I tried to determine the biaxial strain in the (10-10) plane at which AlN (wurtzite) reaches a density of 3.356 g/cm³, allowing a deviation of 0.005 g/cm³. All runs were done with revPBE+D3(BJ) in CP2K. My calculations are limited to the settings -1, -0.5, 0, +0.5 and +1 %.

At 0 %, where I began, the value came out as 3.346 g/cm³.

Because stretching a crystal usually lowers its density, and my value was too low, I tried −0.5 % next and obtained 3.369 g/cm³. I found no setting that works. The neighbouring settings −0.5 % and 0 % give results on either side of 3.356 g/cm³, yet both are outside the tolerance. Of the two, 0 % comes closest with 3.346 g/cm³, and a linear estimate puts the target at about −0.22 %.